Task: determine the biaxial strain in the (001) plane for which the band gap of GeSnO2 (P4/nmm) equals 0.978 eV to within 0.020 eV, using rev-vdW-DF2 calculations in Quantum ESPRESSO 7.5. The runs are restricted to -1.5, -0.75, 0, +0.75 and +1.5 %, and no other settings are available.

The first run, at 0 %, gives 0.941 eV. Since the result falls short of the target and one run gives no direction, we next try +0.75 % and obtain 1.025 eV. Between the neighbouring settings 0 % and +0.75 % the result passes 0.978 eV, but neither comes within the tolerance. The best available is 0 %, giving 0.941 eV. Drawing a straight line between the two results, the target would be reached at about +0.33 %.